### Setting the pressure to obtain a target minimum direct gap for ScAl2BiO6 (I-42m)

In this exercise we ask at which pressure the minimum direct gap of ScAl2BiO6 (I-42m) reaches 2.81 eV, within 0.01 eV. We answer the question with PBE calculations in CP2K. The crystal structures used here had been relaxed beforehand with LDA. You are limited to the settings 0, 2.5, 5, 7.5 and 10 GPa, and no runs can be made at values in between.

The first calculation, at 0 GPa, yields 2.78 eV. Run one took an extreme setting and fell short. Settings on one side are all that is left. Trying 2.5 GPa gives 2.81 eV. This result is within the tolerance, which completes the search.